Calculations with PBEsol, run in GPAW 26.7.0, are used to find the share of Pd replaced by Cu at which Pd (fcc) has a density of 12.2 g/cm³ to within 0.1 g/cm³. Only the following settings can be calculated: 0, 25, 50, 75 and 100 %.

At 100 %, the first result is 9.2 g/cm³.

Because the opening run sat at an extreme of the range and fell short, the search can move in one direction only. 50 % is next and yields 10.8 g/cm³.

Drawing a straight line through the last two results gives about 6 %, so the next run is at 0 %, the nearest setting. It gives 12.1 g/cm³.

That meets the target of 12.2 g/cm³ within the tolerance, and the search stops after three runs.